Sought is a crystal among 12 crystals of space group Cm that contain nitrogen whose density is 2.7 g/cm³ (within 0.1 g/cm³). Candidates are calculated one after the other with GFN1-xTB, using tblite 0.8.0. Already available for all candidates is the mean atomic mass, as listed below.

```
candidate	mean atomic mass (u)
AlGa6As5N2	60.6
B6AsN5	17.5
B4P3N	18.8
B4AsN3	20.0
Al6Ga2P7N	33.3
B4PN3	14.5
Ga4As2PN	59.2
Ti3VC2N2	30.8
AlB3AsN3	22.0
Al4In4P7N	49.9
YGa4InN6	47.2
AlB5AsN5	18.8
```

Earlier results for crystals of space group Cm that contain nitrogen show that those with a higher mean atomic mass mostly have a higher density. This was used to guide the choice of candidates.

For Al4In4P7N, the first candidate, a density of 3.7 g/cm³ is calculated.

Since the value is too high, a lower mean atomic mass is looked for. Al6Ga2P7N (33.3 u) is chosen and gives 2.7 g/cm³.

This crystal is therefore the one that was sought, and the search ends after two runs.